### Screening crystals that contain magnesium for minimum direct gap

Calculations with PBEsol in VASP 6.6.1, carried out for one candidate at a time, are used to find which of 13 crystals that contain magnesium has a minimum direct gap of 1.77 eV within 0.10 eV.

Values of formation energy for the candidates, obtained in earlier calculations, are collected in the table below.

| candidate | formation energy (eV/atom) |
|---|---|
| MgCd3Se2S2 (R3m) | -0.7646 |
| MgAgHBr2 (P2/m) | -0.5982 |
| Mg2ZnCdS4 (C2/m) | -0.9869 |
| Mg7Se3S4 (R3m) | -1.3232 |
| Mg5CdSe6 (P3m1) | -1.1083 |
| Mg4HfGeO8 (P3m1) | -2.6465 |
| MgPb3Te2Se2 (R3m) | -0.5733 |
| MgZn4SeS4 (R3m) | -0.8898 |
| MgHfB2O6 (R-3) | -2.9403 |
| Mg2AsCl (P3m1) | -1.0226 |
| BaMgC2O6 (R-3m) | -2.2526 |
| Mg5TeSe4 (Imm2) | -1.1279 |
| BaMg2S3 (Cmcm) | -1.4762 |

Among crystals that contain magnesium, a higher formation energy has in earlier results mostly gone together with a smaller minimum direct gap, and the selection follows this relation.

Calculated first, Mg7Se3S4 has a minimum direct gap of 2.62 eV. This is too high, so a crystal with a higher formation energy is taken next: MgZn4SeS4, whose formation energy is -0.8898 eV/atom. It gives 1.62 eV. A linear estimate from the last two results puts the target near a formation energy of -0.9548 eV/atom. The nearest remaining candidate is Mg2ZnCdS4, at -0.9869 eV/atom, which yields 1.23 eV. With Mg2ZnCdS4, the result moves away from the target, which shows that the formation energy is not all that counts. The search is continued. As the result falls short of the target, the next candidate has a lower formation energy. This is Mg5TeSe4, at -1.1279 eV/atom, which gives 1.84 eV. The result matches the target of 1.77 eV within the tolerance, so this is the crystal that was looked for.